## Target Fermi velocity for TiVC2 (R-3m), varying the biaxial strain in the (11-20) plane

Target: a Fermi velocity of 4.142 ×10⁵ m/s for TiVC2 (R-3m), within 0.007 ×10⁵ m/s, to be reached by adjusting the biaxial strain in the (11-20) plane. Runs use PBE in GPAW 26.7.0. Possible settings: -3, -2, -1 and 0 % only.

The first run, at 0 %, gives 4.035 ×10⁵ m/s. -1 % comes next, because the first run, made at an extreme setting, gave too low a value and left settings on one side only. Result: 4.100 ×10⁵ m/s. A straight line through the last two runs reaches the target at about -1.6 %. The nearest available setting is -2 %, which gives 4.146 ×10⁵ m/s. Target reached within the tolerance after three runs, so no further runs are needed.